For W (bcc), the question is which biaxial strain in the (001) plane gives a density of 19.65 g/cm³ within 0.05 g/cm³. Each run is a PBE calculation in GPAW 26.7.0. The entries for this crystal cover -4.5, -3, -1.5 and 0 % and no other settings.

First run: 0 %, giving 18.96 g/cm³.

The current result is too low, and stretching a crystal usually lowers its density. The search therefore moves to -1.5 %. This gives 19.30 g/cm³.

A straight line through the last two runs reaches the target at about -3.0 %. The nearest available setting, -3 %, gives 19.65 g/cm³.

This satisfies the tolerance. No more settings are tried.